For Ba2HfO4 (I4/mmm), the biaxial strain in the (110) plane is sought at which the in-plane stress comes to 2.17 GPa, with a tolerance of 0.20 GPa. Each run uses PBEsol as implemented in VASP 6.6.1. The available runs are restricted to the settings -1, -0.5, +0.5 and +1 %.

At -1 %, the first run yields -2.38 GPa. It is known that more stretching needs more tensile stress. With the present value too low, the appropriate next setting is +0.5 %, and it gives 1.10 GPa. The last two results, joined by a straight line, reach the target at roughly +0.96 %. At +1 %, the nearest available setting, the result is 2.15 GPa. This lies within the tolerance, and the search is complete after three runs.